# A crystal with a chosen band gap from among crystals that contain oxygen

Which of 9 crystals that contain oxygen has a band gap of 4.6 eV, within 0.2 eV? Calculations with PBEsol in the unnamed plane-wave code answer this, one candidate at a time.

Previous calculations have already established the shortest interatomic distance of the candidates, and these values are listed here.

```
candidate	structure	shortest distance (Å)
BaTiO3	R3m	1.882
SiO2	P3_121	1.620
ZrSeO	P4/nmm	2.194
Ta3O7F	Cmmm	1.923
LaAgSO	P4/nmm	2.359
SrMoO3	I4/mcm	1.976
Sr4P2O	I4/mmm	2.380
ZnSO4	F-43m	1.472
Sc2Si2O7	C2/m	1.619
```

Earlier results for crystals that contain oxygen show that those with a larger shortest interatomic distance mostly have a smaller band gap. This guides the choice among the candidates.

1. We begin with BaTiO3, for which the calculation gives 2.3 eV.
2. Since the result falls short of the target, we turn to a smaller shortest interatomic distance and take ZnSO4, with 1.472 Å, which gives 4.5 eV.

The value lies within the tolerance, so this is the crystal the search was meant to find.